**Adjustment of share of Te replaced by S to set the volume per atom of BeTe (zinc blende)**

Calculations with PBEsol in Quantum ESPRESSO 7.5 were used to find the share of Te replaced by S giving BeTe (zinc blende) a volume per atom of 14.04 Å³, within 0.40 Å³. Only the settings 0, 25, 50, 75 and 100 % were available for the runs.

At 50 %, the first run gave 17.88 Å³. The result exceeded the target, but a single run gave no direction. A second run at 25 % gave 19.89 Å³. The last two runs, joined by a straight line, met the target near 98 %. The next run used 100 %, as near as was available, and gave 14.14 Å³. With this the target was reached within the tolerance. The search took three runs in total.